I look for the pressure that gives RuO2 (rutile) a lattice parameter a of 4.457 Å, within 0.002 Å. Method: PBEsol, run in the unnamed code. My choice is limited to 0, 1.5, 3 and 6 GPa.

Starting point 0 GPa. Result: 4.466 Å. The value so far is too high. Since pressure usually shortens the lattice parameters, I moved to 1.5 GPa, which gave 4.456 Å.

That is within the tolerance, so I stop here. Interpolating between runs, I expect exactly 4.457 Å at about 1.35 GPa.